The aim here is to find the biaxial strain in the (0001) plane at which the mean nearest-neighbour distance of In4SbAs3 (P3m1) reaches 2.6565 Å, within 0.0010 Å. This is done with calculations using PBEsol in VASP. Only a fixed set of settings is available for the runs, namely -1.6, -0.8, 0, +0.8 and +1.6 %.

A first run is made at 0 %, and it gives 2.6610 Å. At this stage the value is too high. Since stretching a crystal usually moves its atoms apart, the search moved to -1.6 %, and the calculation there gave 2.6471 Å.

The last two results suggest, using a straight line, that the target lies at about -0.52 %. The run at -0.8 %, the nearest available setting, gives 2.6559 Å. This result is close enough to the target of 2.6565 Å, and the search stops after three runs.